Our target is an ionisation energy of 5.58 eV, within 0.05 eV, among 9 films that contain selenium. Candidates are calculated one at a time with PBEsol in SIESTA. Structural relaxation was carried out separately, with HSE06, ahead of these calculations.

Each candidate's band gap is already available from earlier calculations, and we list these values here.

| candidate | crystal structure | film | band gap (eV) |
|---|---|---|---|
| MgZnSe2(110) | I-42d | 4.1 Å | 3.104 |
| Zn3Hg2Se5(100) | Imm2 | 8.2 Å | 1.430 |
| Ag2SiSe3(100) | Cmc2_1 | 12.0 Å | 1.240 |
| Sr5TeSe4(001) | I4/m | 9.4 Å | 2.471 |
| MgSn2Pb2Se5(010) | Imm2 | 12.0 Å | 0.696 |
| HfCu2Se3(110) | C2/m | 11.2 Å | 0.930 |
| Mg6Se5S(010) | C2/m | 11.5 Å | 1.245 |
| Zn4CdTeSe4(11-20) | R3m | 8.2 Å | 1.726 |
| Pb5Te3Se2(11-20) | R-3m | 8.9 Å | 1.028 |

Earlier work on films that contain selenium shows that their band gap and ionisation energy mostly rise together: a larger band gap tends to mean a higher ionisation energy. This informs our choice.

1. Calculating HfCu2Se3(110) first, we find an ionisation energy of 5.39 eV.
2. To bring the result up, we pick a crystal with a larger band gap, namely Ag2SiSe3(100) (1.240 eV), and obtain 5.32 eV.
3. Against expectation, the value for Ag2SiSe3(100) moved away from the target, so the band gap is only part of the picture. We continue nonetheless. Being below the target, this calls for a candidate with a larger band gap. Zn4CdTeSe4(11-20), at 1.726 eV, gives 5.56 eV.

The result falls within the tolerance, so this is the crystal the search was after.